### SiGe3 (P3m1): adjusting biaxial strain in the (0001) plane to reach a given volume per atom

Using LAMMPS at the Tersoff level, we searched for the biaxial strain in the (0001) plane giving SiGe3 (P3m1) a volume per atom of 20.42 Å³, within 0.07 Å³. Only -4.5, -3, -1.5 and 0 % can be used as settings for the runs.

A first calculation at −1.5 % yields 21.42 Å³. Stretching a crystal usually gives it more volume, as is well established. With the value too high, the search moves to −3 % and obtains 20.93 Å³. Linearly, the target should lie near −4.6 %. The closest setting available is −4.5 %, and it gives 20.45 Å³. That meets the tolerance, and the search finishes after three runs.